The question: which of 14 crystals that contain germanium has a band gap of 0.396 eV, within 0.080 eV? The band gap is calculated with HSE06 in VASP, for one candidate at a time. The calculations used structures already relaxed with a different method, rev-vdW-DF2. The mean atomic mass is already known for every candidate. It is listed below.

| candidate | mean atomic mass (u) |
|---|---|
| GeSnS3 (P2_1/c) | 57.5 |
| Ge3SnSe4 (Cc) | 81.6 |
| Ge2Sb2S5 (P-3m1) | 61.0 |
| Ge3SnAsS2Cl (Pm) | 63.9 |
| GeBiSbTe4 (Cm) | 130.5 |
| Ge3SnBr8 (P-6m2) | 81.3 |
| Ge2TeSe (P2_1/m) | 88.0 |
| GeTe3S (Cm) | 97.5 |
| GeSnCl4 (C2/m) | 55.5 |
| GeC (P6_3/mmc) | 42.3 |
| Ge4TeSeS2 (Pc) | 70.2 |
| GeBi2As2I2 (R-3m) | 127.7 |
| GeSnO2 (Cm) | 55.8 |
| Lu2Ge2Te5 (P-3m1) | 125.9 |

We use a rule from earlier results for crystals that contain germanium. A higher mean atomic mass usually comes with a smaller band gap. This guides the choice.

We begin with GeSnCl4. It gives 3.250 eV. That is too high. So we pick a crystal with a higher mean atomic mass: GeBiSbTe4, whose mean atomic mass is 130.5 u. It gives 0.473 eV. This crystal meets the target of 0.396 eV. The search is complete.